The task is to find, among 12 crystals of four elements, one with a band gap of 2.47 eV within 0.20 eV. Candidates are calculated one by one with RS-DDH in VASP. Structural relaxation preceded these calculations and used HSE06. Known values of the mean atomic mass for all candidates:

```
candidate           mean atomic mass (u)
La2MgTiO6 (R-3)                     44.6
K2TaNbO6 (R3m)                      44.8
La2MgGeO6 (R-3)                     47.1
Li8SiSnO8 (Amm2)                    18.4
Al4Sb2AsP (Cm)                      57.2
Al2CuAuS4 (I-4)                     55.3
AlGa2Cu3S6 (C2/m)                   45.8
AlGaIn3P5 (C222_1)                  59.6
Al3GaIn6P10 (C2)                    57.5
Al2GaCu3S6 (C2/m)                   42.2
Ba2ScTaO6 (Fm-3m)                   59.7
AlGa3In6P10 (C2)                    61.7
```

For crystals of four elements, earlier results link a higher mean atomic mass to a smaller band gap in most cases. The choice of the next candidate follows this trend.

The search starts with AlGaIn3P5, which gives 1.83 eV. The value is too low. With a lower mean atomic mass of 55.3 u, Al2CuAuS4 is next and gives 2.58 eV. This crystal meets the target of 2.47 eV within the tolerance and is the one that was looked for.